## Finding the share of Te replaced by S at which Bi2Sb2Te5Se (single layer) has the desired lattice parameter a

The aim is to find the share of Te replaced by S at which the lattice parameter a of Bi2Sb2Te5Se (single layer) comes to 4.32 Å, within 0.02 Å. Calculations with PBE in GPAW are used for this. Calculations are possible at 0, 20, 60, 80 and 100 % and at no other settings.

The search begins at 60 %, with a result of 4.13 Å.

The value is too low, but a single run does not indicate the direction. A second run at 20 % gives 4.26 Å.

A linear estimate through the two latest runs gives about 2 %. The run at the nearest setting, 0 %, yields 4.32 Å.

With 4.32 Å at 0 %, the target of 4.32 Å is met after three runs.

The following table gives every run described so far, in order of execution.

\begin{tabular}{lr}
\hline
share replaced (\%) & a (Å) \\
\hline
60 & 4.13 \\
20 & 4.26 \\
0 & 4.32 \\
\hline
\end{tabular}